This part records a search among 10 crystals that contain sodium for a band gap of 1.2 eV, within 0.1 eV. Each candidate was calculated on its own with LDA in CP2K 2026.2. Each candidate's formation energy is known from earlier calculations and is given in the following table.

```
candidate          formation energy (eV/atom)
Na6SiSe (P-6m2)                        −0.283
Na2CdSe2 (Ibam)                        −0.857
NaInSe2 (I4/mcm)                       −0.784
K5Na3S4 (P-43m)                        −1.138
NaGaSi (P4/nmm)                        −0.027
Na4I3F (Pm-3m)                         −1.690
KNaZrN2 (P-4m2)                        −0.700
Na3YIn2S6 (C2/m)                       −1.341
K3Na5S4 (P-43m)                        −1.125
NaYNi4Si2 (P-6m2)                      −0.449
```

The choice of candidates follows earlier results for crystals that contain sodium: there, those whose formation energy is higher mostly have a band gap that is smaller.

1. For the first candidate, Na6SiSe, I obtained 0.0 eV.
2. The value lies below the target, so I went on to NaInSe2, whose formation energy is lower (−0.784 eV/atom). It gave 1.1 eV.

This crystal is the one I was looking for, so the search ends here.